At which share of Br replaced by Cl does the effective electron mass of As2SeSBr2 (P2_1/m) come to 0.37 mₑ, within 0.01 mₑ? This is answered with LDA in CP2K 2026.2. Before these calculations, the structures were relaxed with PBE+D3(BJ). The available runs are limited to 0, 25, 50, 75 and 100 %.

Starting at 100 %, the value is 0.41 mₑ. Too high a result at the end of the range leaves only one direction open. The first run gave such a result. The next run therefore uses 50 %. It yields 0.35 mₑ. A straight line through the last two points crosses the target at about 67 %. The run at 75 %, the nearest setting, gives 0.37 mₑ. That is within the tolerance, so no further run is needed.